We have 11 sheets that contain zirconium, and we want the one whose electron affinity comes to 5.0 eV, give or take 0.1 eV. Each candidate gets its own PBE calculation in Quantum ESPRESSO. Each candidate's band gap is already known from earlier calculations, and the table collects them:

```
candidate      band gap (eV)
ZrTiSn2S8              0.172
Zr3TeS5                0.821
Zr2SnS6                0.712
ZrSnF6                 4.926
Zr2TiSe3S3             0.375
Zr2SeS3                0.822
Zr2Hf2TeSe3S4          0.352
Zr2HfS6                1.212
Zr2TeSeS2              0.207
ZrHfPtS6               1.390
ZrPtS4                 0.842
```

Earlier results give a useful rule for sheets that contain zirconium: where the band gap is larger, the electron affinity is mostly smaller. We let this guide the choice.

Our first choice is ZrPtS4, and we get 5.2 eV. Too high. Zr2HfS6, whose band gap is 1.212 eV, is larger in band gap and gives 5.2 eV. The result exceeds the target. The next choice, ZrHfPtS6, has a larger band gap of 1.390 eV and gives 5.0 eV. So this crystal is the one we wanted, and we are done.